**Choosing the biaxial strain in the (001) plane for a wanted minimum direct gap of ZnAl2SnN4 (Pm)**

Question: at which biaxial strain in the (001) plane does the minimum direct gap of ZnAl2SnN4 (Pm) reach 1.22 eV, within 0.01 eV? Calculations with r2SCAN in VASP 6.6.1 answer it. Calculations can be done at -1, 0, +1 and +2 % and at no other settings.

A first run at 0 % yields 1.24 eV. This is above the target. With a single run the direction is unclear, so -1 % is tried next: 1.28 eV. The last step went the wrong way, so the next run is on the other side, at +2 %: 1.13 eV. The target lies between the results at 0 % and +2 %, so the next run is at +1 %, between them: 1.19 eV. The search ends without a match. Of 0 % and +1 %, whose results enclose the target 1.22 eV, 0 % is closer with 1.24 eV, but still outside tolerance. A linear estimate places the target at about +0.4 %.

All runs described above, in the order they were made:

| strain (%) | minimum direct gap (eV) |
|---|---|
| 0 | 1.24 |
| -1 | 1.28 |
| 2 | 1.13 |
| 1 | 1.19 |